To identify which of 8 films that contain boron reaches a surface energy of 0.9 J/m² within 0.1 J/m², the surface energy is calculated candidate by candidate with r2SCAN+D3(BJ)-ATM as implemented in the unnamed code. Earlier calculations provide the mean nearest-neighbour distance for each candidate, as summarized below.

| candidate | crystal structure | film | mean nearest-neighbour distance (Å) |
|---|---|---|---|
| Al3InBAs5(11-20) | R3m | 3.9 Å | 2.2924 |
| Ga2BSbAs2(11-20) | P3m1 | 7.8 Å | 2.2643 |
| VB2(10-11) | P6/mmm | 3.9 Å | 1.8463 |
| CuBSe2(110) | I-42d | 3.7 Å | 2.0538 |
| Ru2B3(10-10) | P6_3/mmc | 7.5 Å | 1.9935 |
| BP(11-20) | R-3m | 6.4 Å | 1.7995 |
| BSbO4(110) | I4_1/amd | 8.9 Å | 1.5841 |
| AlB2(10-11) | P6/mmm | 6.1 Å | 1.8803 |

Earlier results indicate that, within films that contain boron, the surface energy mostly falls as the mean nearest-neighbour distance rises: those with a larger mean nearest-neighbour distance have a lower surface energy. The search was directed on this basis.

For VB2(10-11), the first crystal calculated, the surface energy comes out as 2.8 J/m². The result lies above the target. Accordingly, Al3InBAs5(11-20), whose mean nearest-neighbour distance of 2.2924 Å is larger, is calculated next and gives 0.6 J/m². The last two results, joined by a straight line, indicate a mean nearest-neighbour distance of approximately 2.2316 Å. The candidate closest to this, Ga2BSbAs2(11-20) (2.2643 Å), gives 0.9 J/m². This crystal meets the target within the tolerance and is thus the one being looked for.